The strain along [11-20] under uniaxial stress is sought at which the mean nearest-neighbour distance of AlN (wurtzite) comes to 1.8722 Å, within 0.0006 Å. The mean nearest-neighbour distance is calculated with rSCAN in VASP 6.6.1. Only the settings -2.25, -1.5, -0.75 and 0 % are available for calculation.

Run 1 (-1.5 %): 1.8761 Å.

The value so far is too high. Since stretching a crystal usually moves its atoms apart, the next setting is -2.25 %, on the side this indicates. It gives 1.8720 Å.

The result lies within the tolerance around the target 1.8722 Å. The search stops after two runs.